We searched 12 crystals that contain hafnium for a formation energy of −0.7124 eV/atom (tolerance 0.0400 eV/atom), calculating one candidate after another with r2SCAN+D3(BJ) in GPAW. Each candidate's mean atomic mass, already known, is given below.

```
candidate           mean atomic mass (u)
ZrHf3Se8 (P-1)                       105
HfPt2TeSe5 (Cm)                      121
HfPtS4 (P3m1)                         84
HfW2MoSe8 (P1)                       106
Hf2W2SeS7 (Pm)                        86
HfPtSe2S2 (Pm)                        99
ZrHfTi2Se8 (P3m1)                     83
Hf2TeSeS2 (Pm)                       105
Hf2TiTe2Se4 (P3m1)                   108
Hf3TiS8 (P2/m)                        70
ZrHf4Se10 (C2/m)                     106
HfCl4 (P2/c)                          64
```

Earlier results for crystals that contain hafnium suggest that the formation energy is mostly higher where the mean atomic mass is higher, and the search uses this as a guide.

The first candidate is Hf2W2SeS7, with a formation energy of −1.1583 eV/atom. That is too low, so next is a crystal with a higher mean atomic mass: ZrHf3Se8, at 105 u. It gives −1.5672 eV/atom. With ZrHf3Se8 the result drifted away from the target, against expectation from the mean atomic mass. So the mean atomic mass is not all that counts, and we went on. Since the value falls short, we chose HfPt2TeSe5, with a higher mean atomic mass of 121 u, and obtained −0.7011 eV/atom. This meets the target of −0.7124 eV/atom, so it is the crystal in question.